## The density of crystals of space group Pm that contain silicon: locating a chosen value

Here 10 crystals of space group Pm that contain silicon are searched for a density of 7.74 g/cm³, within 0.20 g/cm³, with one candidate at a time calculated by optB88-vdW in CP2K 2026.2.

Each candidate's mean atomic mass is known beforehand and appears in the table below.

```
candidate     mean atomic mass (u)
Ta2W2Si5Ge3                     91
V3WSi2Ge2                       67
NbW2MoSi6Ge2                    73
ZrSiGe3SnN8                     41
Pt4SiGe3                       128
Zr3HfSi2Ge2                     82
ZrNb2RuSi4                      61
ZrNb2IrSi4                      73
HfSiGe3SnN8                     47
SiGe3SnPbN8                     49
```

The choice is guided by earlier results for crystals of space group Pm that contain silicon: in these, a higher mean atomic mass mostly comes with a higher density.

First comes ZrSiGe3SnN8, with a density of 4.89 g/cm³. With the result below the target, NbW2MoSi6Ge2 is chosen for its higher mean atomic mass of 73 u. It gives 8.22 g/cm³. By a linear estimate from the last two results, the target corresponds to a mean atomic mass of about 68 u. The closest remaining candidate, V3WSi2Ge2 at 67 u, gives 7.65 g/cm³. Since this is within the tolerance of the target value, this crystal is the one that was looked for, found after three runs.